Here is how I found the pressure at which FeB4 (Pnnm) has a lattice parameter b of 5.2352 Å, to within 0.0020 Å. All runs were done with PBEsol in Quantum ESPRESSO 7.5. I should add that I can only run the calculations at 0, 2.5, 5, 7.5 and 10 GPa and at nothing in between.

At 0 GPa, the first calculation came out at 5.2619 Å. Since the value was too high and pressure usually shortens the lattice parameters, the sensible next step was 2.5 GPa. It gave 5.2533 Å. On a straight line through the previous two points the target falls at about 7.8 GPa. Taking the nearest setting, 7.5 GPa, gave 5.2366 Å. Since this lies within the tolerance, the search was complete after three runs.

For reference, the table below lists every run from above in the order it was done.

| pressure (GPa) | b (Å) |
|---|---|
| 0 | 5.2619 |
| 2.5 | 5.2533 |
| 7.5 | 5.2366 |